### Selecting a crystal from crystals that contain sulfur by its density

Among 12 crystals that contain sulfur, a crystal with a density of 5.37 g/cm³ is sought, with a tolerance of 0.10 g/cm³. Each candidate is calculated in turn, using MACE-MPA-0+D3(BJ) in MACE.

Each candidate's mean atomic mass is already available. The values are given below.

| candidate | structure | mean atomic mass (u) |
|---|---|---|
| HfSeS | P6_3mc | 96.5 |
| BiSb3Te5S | R3m | 124.4 |
| Al4Se3S | P3m1 | 47.1 |
| Zn2Be3Cd2S7 | R3m | 43.4 |
| Cd4TeSe2S | Cm | 95.9 |
| Mo2SeS3 | Pmn2_1 | 61.2 |
| TiPtS4 | P3m1 | 61.9 |
| ZrHfVS6 | P3m1 | 57.0 |
| Zn6Te2SeS3 | P3m1 | 68.6 |
| InS | P-6m2 | 73.4 |
| Ga4Se3S | P3m1 | 68.5 |
| In8Se5S3 | Cm | 88.1 |

Earlier results for crystals that contain sulfur point to a relation between mean atomic mass and density. A higher mean atomic mass mostly comes with a higher density. The search is guided by this relation.

Beginning with Zn6Te2SeS3, the calculated density is 4.98 g/cm³. Since the result is too low, InS is chosen next for its higher mean atomic mass of 73.4 u. It yields 4.52 g/cm³. With InS, the search moved away from the target despite the rule of thumb. The mean atomic mass is only part of the picture. Being below the target, this calls for a candidate with a higher mean atomic mass. In8Se5S3, at 88.1 u, gives 5.02 g/cm³. A straight line through the last two results puts the target at a mean atomic mass of about 98.4 u. Of the crystals left, HfSeS comes nearest (96.5 u) and gives 7.08 g/cm³. Line through the last two results: mean atomic mass ≈ 89.5 u. Nearest candidate left is Cd4TeSe2S at 95.9 u. It gives 5.41 g/cm³. This crystal is therefore the one that was sought.